# Finding a target formation energy among crystals of space group Pm-3m that contain oxygen

The task is to find which of 9 crystals of space group Pm-3m that contain oxygen has a formation energy of −1.6171 eV/atom, within 0.0300 eV/atom. We calculate the formation energy one candidate at a time with SevenNet-0 in SevenNet.

Earlier calculations supply the mean nearest-neighbour distance for every candidate. The table collects these values.

```
candidate  mean nearest-neighbour distance (Å)
NbO                                     2.1319
Cd3SnO                                  2.5559
Ca3GeO                                  2.5659
Li3ClO                                  2.1133
Ca3SnO                                  2.6217
Ca3PbO                                  2.6435
Ba3SiO                                  2.9567
Li3OF                                   1.9883
Eu3GaO                                  2.6879
```

Among crystals of space group Pm-3m that contain oxygen, those with a larger mean nearest-neighbour distance mostly have a higher formation energy, according to earlier results. We use this to choose the next candidate. The search begins with Ca3PbO. Its formation energy comes out at −1.5658 eV/atom. That is too high, so the next candidate has a smaller mean nearest-neighbour distance: Ca3GeO, at 2.5659 Å. It gives −1.5963 eV/atom. That result matches the target within the tolerance, and this crystal is the one the search looks for.